At what thickness of a film with (001) faces does ScVO4 (I4_1/a) reach a minimum direct gap of 2.779 eV, within 0.006 eV? Calculations with r2SCAN+D3(BJ)-ATM in the unnamed plane-wave code can answer that, as follows. The set of settings is fixed at 5.3, 7.9, 10.6 and 13.2 Å, and runs outside that set are not possible.

Starting at 7.9 Å, the calculation gives 2.821 eV.

Too high so far. To see which way the value moves, a second run at 13.2 Å is needed, and it gives 2.767 eV.

The results at 7.9 Å and 13.2 Å bracket the target. A run at 10.6 Å, in between, gives 2.781 eV.

That falls within the tolerance around the target, which ends the search.